Finding the right biaxial strain in the (001) plane for the volume per atom of Cd3HgTe2Se2 (Pmm2)

In this part we want to find the biaxial strain in the (001) plane at which the volume per atom of Cd3HgTe2Se2 (Pmm2) reaches 30.140 Å³, within 0.050 Å³. To answer this we ran calculations with Stillinger-Weber in LAMMPS. The runs were limited to -3, -2, -1 and 0 %, so no other settings were available to us.

We started at 0 % and got 30.761 Å³. Since stretching a crystal usually gives it more volume and our value was too high, it made sense to try −1 % next. That run gave 30.458 Å³. A straight line through the last two runs reaches the target at about −2.0 %. The nearest setting we can use is −2 %, and it gives 30.148 Å³. This is close enough to 30.140 Å³, and we are done after three runs.